# Search over biaxial strain in the (001) plane for a target volume per atom of Mo (bcc)

For Mo (bcc), the biaxial strain in the (001) plane is varied until the volume per atom comes to 16.313 Å³ within 0.030 Å³. Method: PBE, program: ABINIT. Calculations can be carried out at 0, +0.8, +1.6 and +2.4 % and at no other settings.

Run 1, at 0 %: 15.798 Å³. Result so far: too low. It is known that stretching a crystal usually gives it more volume. Accordingly, +1.6 % was run next and gave 16.145 Å³. The linear estimate is about +2.37 %. Nearest setting: +2.4 %. Result: 16.319 Å³. The result lies within the tolerance of the target, so the search was ended after three runs.